Among 11 crystals of 5 elements, the search looks for a mean nearest-neighbour distance of 2.06 Å, allowing 0.01 Å. Each candidate is calculated separately with HSE06 in the unnamed code. For each candidate, the mean atomic mass is known in advance. The table lists it.

```
candidate      structure  mean atomic mass (u)
AlGa3Cd4As4S4        R3m                  69.6
ZnCu2GeTeSe3          P1                  78.7
Li2In4Bi2Se3S         C2                  96.7
Zn3In3As2PTe3         Cm                  92.0
Rb2KTaNb2O9         P3m1                  48.1
Ga4Cu2P2SeS3          C2                  53.6
Cu2HgSiSe3S           Cm                  78.1
In4Cu4Te3SeS4         P1                  81.5
ZnAg2SiSe2S2          C2                  66.4
CdCu2SnSeS3           Cm                  66.7
MgZnSi2Sb2As2         C2                  67.4
```

The choice of the next candidate follows a trend from earlier results for crystals of 5 elements: where the mean atomic mass is higher, the mean nearest-neighbour distance is mostly larger as well.

Run 1: ZnCu2GeTeSe3, with a mean nearest-neighbour distance of 2.44 Å.

Too high. A crystal with a lower mean atomic mass is chosen, Rb2KTaNb2O9 (48.1 u), and gives 2.06 Å.

The crystal meets the criterion, so no further candidate is needed. Total: two runs.